The search concerns 10 films that contain oxygen, of which one with an ionisation energy of 5.0 eV (within 0.1 eV) is wanted. Each ionisation energy is calculated separately with PBEsol in Quantum ESPRESSO 7.5. The table below lists the mean nearest-neighbour distance of the candidates as known from earlier calculations.

| candidate | crystal structure | film | mean nearest-neighbour distance (Å) |
|---|---|---|---|
| HfTiO4(100) | C2 | 4.8 Å | 1.8615 |
| SiGeO4(010) | Pc | 14.1 Å | 1.6470 |
| Sr2PdO3(010) | Immm | 4.0 Å | 2.1275 |
| Li2TiO3(010) | Immm | 7.9 Å | 1.9272 |
| ScInO3(11-20) | P3m1 | 8.4 Å | 2.0324 |
| Ag8SeO3(111) | – | 11 Å, Se at the surface | 2.0948 |
| TaInO4(001) | P2/c | 5.2 Å | 1.9088 |
| Mg4CdO5(010) | Immm | 8.7 Å | 2.1246 |
| Li2NbBiO6(11-20) | R-3 | 5.2 Å | 1.9379 |
| CdAs2O6(11-20) | P-31m | 7.3 Å | 1.8441 |

It is known from earlier results for films that contain oxygen that the ionisation energy is mostly lower when the mean nearest-neighbour distance is larger. The search is directed accordingly.

The search starts with HfTiO4(100), giving 8.0 eV. The result exceeds the target, and a candidate with a larger mean nearest-neighbour distance is therefore chosen, namely Sr2PdO3(010) (2.1275 Å). It yields 3.4 eV. A straight line through the last two results places the target at a mean nearest-neighbour distance of about 2.0350 Å. Of the remaining candidates, ScInO3(11-20) comes nearest (2.0324 Å) and gives 5.9 eV. With a straight line through the last two results, the target is placed at a mean nearest-neighbour distance of about 2.0666 Å. Of the candidates left, Ag8SeO3(111) is nearest, at 2.0948 Å, and the result is 5.1 eV. The crystal sought is thus found after four runs.